# Search over pressure for a given linear thermal expansion coefficient at 300 K of GaAs (zinc blende)

This search determines the pressure that gives GaAs (zinc blende) a linear thermal expansion coefficient at 300 K of 4.89 ×10⁻⁶/K within 0.10 ×10⁻⁶/K. Each run is a PBEsol calculation in VASP. No runs can be made at settings other than 0, 2, 4 and 6 GPa.

The first run, at 0 GPa, gives 6.06 ×10⁻⁶/K.

The first run used the setting at one end of the range. Its value was too high. Only settings on one side are left, so 2 GPa is next. It gives 4.92 ×10⁻⁶/K. This is within the tolerance, and the search ends here.